Using PBEsol in VASP, I searched for the biaxial strain in the (001) plane at which Sr2NiMoO6 (Fm-3m) has a density of 5.79 g/cm³, within 0.01 g/cm³. Runs were only possible at -2, -1, 0, +1 and +2 %, so the answer is limited to those points.

I began at 0 % and got 5.93 g/cm³. Here the physics helps: stretching a crystal usually lowers its density. With the current value too high, the search moves to +1 %, giving 5.86 g/cm³. From a linear estimate through the last two runs, the target should be near +2.0 %. The closest available setting, +2 %, gives 5.79 g/cm³. Close enough: the result is within tolerance, and three runs were needed in total.